A screen of crystals of space group Pnma for a given density of states near the Fermi level

Which of 9 crystals of space group Pnma has a density of states near the Fermi level of 0.786 states/eV per atom, within 0.010 states/eV per atom? We calculate the density of states near the Fermi level for one candidate at a time, with PBE in VASP 6.6.1. We did not relax the structures again. They had been relaxed with PBEsol before.

The table gives the known mean atomic mass of each candidate.

| candidate | mean atomic mass (u) |
|---|---|
| TiB | 29.34 |
| IrSi | 110.15 |
| HfSi | 103.29 |
| FeB | 33.33 |
| TiSe | 63.42 |
| PtSi | 111.58 |
| PdSi | 67.25 |
| TiSi | 37.98 |
| NiSi | 43.39 |

Among crystals of space group Pnma, a higher mean atomic mass mostly goes with a lower density of states near the Fermi level. Earlier results show this. It guides our choice.

The first candidate is HfSi. Its density of states near the Fermi level comes out as 0.222 states/eV per atom. The result is too low. A crystal with a lower mean atomic mass should help. We choose FeB, at 33.33 u, and get 0.783 states/eV per atom. This crystal meets the target of 0.786 states/eV per atom. The search ends after two runs.